# Mean nearest-neighbour distance of ZrHf2N2 (R3m) as a function of pressure

The aim is to set the pressure so that ZrHf2N2 (R3m) reaches a mean nearest-neighbour distance of 2.247 Å, to within 0.001 Å. Calculations with PBEsol in VASP are used for this. Runs are only possible at 0, 2.5, 5 and 10 GPa.

We start at 0 GPa. The result is 2.254 Å. The result so far is too high. Physics gives a guide here: pressure usually brings the atoms closer together. Following it, we choose 2.5 GPa and obtain 2.247 Å. That lies within the tolerance. The search is complete after two runs.